## Finding the pressure at which NaMo6Se8 (R-3) reaches a target mean nearest-neighbour distance

Calculations with PBEsol in SIESTA 5.4.2 are used to determine the pressure at which the mean nearest-neighbour distance of NaMo6Se8 (R-3) equals 2.5417 Å, within a tolerance of 0.0020 Å. The setup permits calculations at 0, 2, 4 and 8 GPa, and no other values can be chosen.

A first calculation is made at 0 GPa. The result is 2.5567 Å.

Because the current value is too high and pressure usually brings the atoms closer together, the setting is moved accordingly. The run at 4 GPa gives 2.5359 Å.

From the last two runs, a linear estimate gives about 2.9 GPa. The next run is made at 2 GPa, the setting closest to it, with the result 2.5457 Å.

The results for the neighbouring settings 2 GPa and 4 GPa enclose the target of 2.5417 Å, but both miss the tolerance. Of the two, 2 GPa is closer, at 2.5457 Å. A linear fit between them suggests that the target would be met at about 2.8 GPa.